In this section I look among 13 crystals that contain cadmium for one whose mean nearest-neighbour distance is 2.074 Å, to within 0.050 Å. Each candidate was calculated in turn with SevenNet-0, using SevenNet. To guide the search, I use the mean atomic mass, which is known for all candidates and given below.

| candidate | structure | mean atomic mass (u) |
|---|---|---|
| Cd4TeSe3 | P3m1 | 102 |
| ZnCdSiGeO6 | R3 | 37 |
| Zn2Cd2TeSe3 | Cm | 90 |
| Hf5Cd | P-62m | 167 |
| MgZn2Cd3O6 | Cm | 49 |
| Cd3Pb3Te3SeS2 | Cm | 124 |
| Cd2SeS | P3m1 | 84 |
| CdZnS2 | R-3m | 60 |
| MgZnCd2O4 | R3m | 47 |
| Ba3Mg2CdB3O9F3 | R3 | 38 |
| Zn2CdCuO4 | Pm | 46 |
| Ba3Ta2CdO9 | P-3m1 | 69 |
| CdTe | NiAs type | 120 |

Among crystals that contain cadmium, a higher mean atomic mass has mostly gone together with a larger mean nearest-neighbour distance in earlier results, and I let this guide my choice.

A first calculation, for Cd3Pb3Te3SeS2, gives 2.921 Å. This is too high, so I turned to a crystal with a lower mean atomic mass: MgZn2Cd3O6, whose mean atomic mass is 49 u. It gives 2.050 Å. With this, I have found the crystal sought. The search took two runs.